The aim is to find the pressure at which Al3InN4 (P3m1) has a band gap of 2.755 eV, to within 0.010 eV. Runs are made with G0W0@PBE in VASP 6.6.1. Structural relaxation was done first, with PBEsol, and the calculations here were run on the resulting structures. Only the following settings can be run: 0, 5, 10 and 15 GPa.

We start at 0 GPa and obtain 2.590 eV. First run: extreme setting, value too low. Only the settings on one side remain, so 5 GPa comes next. Result: 2.676 eV. A straight line through the last two runs reaches the target at about 9.6 GPa. The nearest available setting is 10 GPa, which gives 2.752 eV. With 2.752 eV at 10 GPa, the target is met. In total three runs were made.